## Adjusting share of In replaced by Al to reach a set mean nearest-neighbour distance for GaIn3Se4 (single layer)

The mean nearest-neighbour distance of GaIn3Se4 (single layer) is to be brought to 2.5268 Å (tolerance 0.0070 Å) by varying the share of In replaced by Al. Each run uses PBE in GPAW 26.7.0. Settings that can be run are limited to 0, 33.3, 66.7, 83.3 and 100 %.

Initial setting 83.3 %. Result: 2.4693 Å. Too low. One run does not show which way to go, so a second run at 66.7 %: 2.4816 Å. From a linear estimate through the last two points, the target lies at about 6 %. The nearest setting available is 0 %, which gives 2.6067 Å. The last two runs, joined by a straight line, put the target near 43 %. At 33.3 %, the nearest setting, the result is 2.5219 Å. That meets the target 2.5268 Å within tolerance. Search stopped after four runs.